**On finding a specified shear modulus among elemental crystals**

Calculations with PET-OMat-S in UPET 0.3.1 are used to find, among 11 elemental crystals, one with a shear modulus of 96.60 GPa within 4.00 GPa. Each calculation treats a single candidate. The volume per atom of each candidate is known from earlier calculations and is listed in the following table.

| candidate | structure | volume per atom (Å³) |
|---|---|---|
| Tl | bcc | 31.4 |
| Ni | I4/mmm | 10.9 |
| Pa | I4/mmm | 24.7 |
| Hf | P6/mmm | 22.3 |
| Al | hcp | 16.5 |
| Ni | Fd-3m | 11.3 |
| Au | hcp | 18.0 |
| Li | hcp | 20.1 |
| Hf | hcp | 22.4 |
| Cu | hcp | 11.8 |
| Co | fcc | 10.9 |

In earlier results for elemental crystals, the volume per atom and the shear modulus mostly move in opposite directions, a larger volume per atom corresponding to a lower shear modulus. This trend directs the search.

The first calculation, for Al, yields a shear modulus of 13.66 GPa.

Since the value is too low, the search moves to a smaller volume per atom and takes Ni (I4/mmm) (10.9 Å³), which yields 93.34 GPa.

This is the crystal that was looked for, and the search stops here.